Which of 10 films that contain arsenic has an electron affinity of 4.01 eV, within 0.03 eV? The electron affinity is calculated for one candidate at a time with r2SCAN in VASP. The table below lists the band gap for each candidate. These values come from earlier calculations.

| candidate | crystal structure | film | band gap (eV) |
|---|---|---|---|
| Al2B3As5(100) | C2 | 12.4 Å | 1.044 |
| AlCdAsSe(11-20) | R3m | 6.2 Å | 1.395 |
| AlGa4Sb2As3(11-20) | R3m | 8.3 Å | 1.121 |
| KNa2AsO4(100) | I-42m | 5.7 Å | 4.002 |
| AlGa2As3(11-20) | P3m1 | 4.0 Å | 2.022 |
| Al2InSb2As(010) | Cm | 4.4 Å | 1.731 |
| Al5As3P2(100) | I-4m2 | 4.0 Å | 2.409 |
| Ga3In2As4P(11-20) | R3m | 4.1 Å | 1.942 |
| Al3AsP2(010) | Imm2 | 11.8 Å | 1.421 |
| AlIn2SbAs2(010) | Imm2 | 4.3 Å | 1.293 |

For films that contain arsenic, earlier results give a useful rule: when the band gap is larger, the electron affinity is mostly smaller. The choice below follows this rule.

1. The first calculation is for AlGa2As3(11-20) and gives 3.60 eV.
2. The result is below the target. The next choice is a crystal with a smaller band gap: Al3AsP2(010), at 1.421 eV. It gives 4.32 eV.
3. Linear estimate: a band gap of about 1.680 eV. Nearest candidate left: Al2InSb2As(010), with 1.731 eV. Result: 3.65 eV.

No crystal was found. To see why the search stops, compare two facts. First, the results so far and the search rule require a band gap between 1.421 eV and 1.731 eV. Second, none of the candidates not yet tried lies in that range. The result nearest to the range was 4.32 eV, for Al3AsP2(010).